The question addressed here is at which pressure the melting point of RbBr (rock salt) reaches 1024 K, within 10 K. It is answered by r2SCAN calculations in VASP. Melting points come from a machine-learned potential, with a correction to r2SCAN. Runs can be performed at 0, 0.5, 1 and 2 GPa and at no other settings.

The first run, at 0 GPa, gives 842 K. The search began at an extreme of the available settings. The value obtained there was too low, which leaves only settings on one side. Of these, 1 GPa is taken next and gives 1028 K.

The result is within the tolerance, so the search is complete after two runs. Interpolation between the runs places the setting for exactly 1024 K at about 0.978 GPa.